**Worked example: choosing among crystals of space group I-42m by longitudinal speed of sound**

We want to find, among 11 crystals of space group I-42m, a crystal with a longitudinal speed of sound of 3.726 km/s, allowing 0.070 km/s either way. The longitudinal speed of sound is calculated one candidate after another with PET-OMat-S+D3(BJ) in UPET 0.3.1. The mean nearest-neighbour distance of every candidate is already known from earlier calculations, and the values are collected in the following table.

```
candidate	mean nearest-neighbour distance (Å)
TlAgHg2Te4	2.796
Cu2HgGeTe4	2.597
K2AlInTe4	2.909
ScCd2CuS4	2.380
Li2CdSnS4	2.405
Ga4Sb2AsP	2.472
AlAgHg2Te4	2.697
Ga2CdSiAs4	2.423
Cd4TeSeS2	2.604
Ga2CdPbAs4	2.533
InAgHg2Te4	2.790
```

Earlier results for crystals of space group I-42m show that mean nearest-neighbour distance and longitudinal speed of sound mostly move in opposite directions, so that a larger mean nearest-neighbour distance tends to go with a smaller value of longitudinal speed of sound. We use this to guide the choice among the candidates.

The search opens with InAgHg2Te4, whose longitudinal speed of sound is 2.925 km/s.

This is too low, so we turn to a crystal with a smaller mean nearest-neighbour distance: Cu2HgGeTe4, whose mean nearest-neighbour distance is 2.597 Å. It gives 3.373 km/s.

Joining the last two results by a straight line, we expect the target near a mean nearest-neighbour distance of 2.445 Å. The closest remaining candidate is Ga2CdSiAs4, at 2.423 Å, which yields 4.626 km/s.

A straight line through the last two results puts the target at a mean nearest-neighbour distance of about 2.548 Å. Of the candidates left, Ga2CdPbAs4 comes nearest with 2.533 Å, and it gives 3.814 km/s.

Having completed four runs, we can state the outcome of the exercise. The rule of the search, read against the results obtained, requires a mean nearest-neighbour distance between 2.533 Å and 2.597 Å if the crystal is to reach 3.726 km/s. Since none of the remaining candidates has a mean nearest-neighbour distance in that range, the search stops here without a match, the nearest result being 3.814 km/s for Ga2CdPbAs4.